### Searching crystals that contain vanadium for a chosen formation energy

Which of 12 crystals that contain vanadium has a formation energy of −0.8148 eV/atom, within 0.0300 eV/atom? The formation energy is calculated with PET-OMat-S in UPET 0.3.1, one candidate at a time. Each candidate's mean nearest-neighbour distance is already known from past calculations. The table gathers them in one place.

```
candidate   structure  mean nearest-neighbour distance (Å)
VCrAs2          P-3m1                                2.506
V8Au           I4/mmm                                2.550
SrVSb2         I4/mmm                                2.965
VWGe4          Pmc2_1                                2.593
V3Al3N8            R3                                1.797
ZrHf2V           Imm2                                2.802
Zr2HfVN4         C2/m                                2.211
LiVNCl          P-6m2                                2.226
VBiSe4             Cm                                2.560
VWN2             Pmma                                2.132
Ti3V3Si2Ge      P-62m                                2.537
V5C2N3           R-3m                                2.059
```

Past calculations on crystals that contain vanadium point to a trend. A larger mean nearest-neighbour distance mostly comes with a higher formation energy. This guides the choice of candidates. We start with VWN2. The calculation gives −0.6882 eV/atom. That is too high, so the next candidate should have a smaller mean nearest-neighbour distance. The choice is V5C2N3, whose mean nearest-neighbour distance is 2.059 Å. It gives −0.8081 eV/atom. With −0.8081 eV/atom, V5C2N3 is the crystal we were looking for. It took two runs to find it.